To find the pressure at which Ni4SiGe3 (Pm) has a lattice parameter c of 5.66 Å, within 0.01 Å, a series of PBEsol calculations was run in VASP 6.6.1. Runs can be performed at 0, 1.5, 3 and 6 GPa, and at no settings in between.

Starting from 0 GPa, the first result is 5.68 Å.

At this point the result is too high. It is known that pressure usually shortens the lattice parameters. This points the search toward 1.5 GPa, where the value is 5.65 Å.

The result lies within the tolerance, and the search is complete after two runs.

If one interpolates between the runs, 5.66 Å is obtained exactly at approximately 1.00 GPa.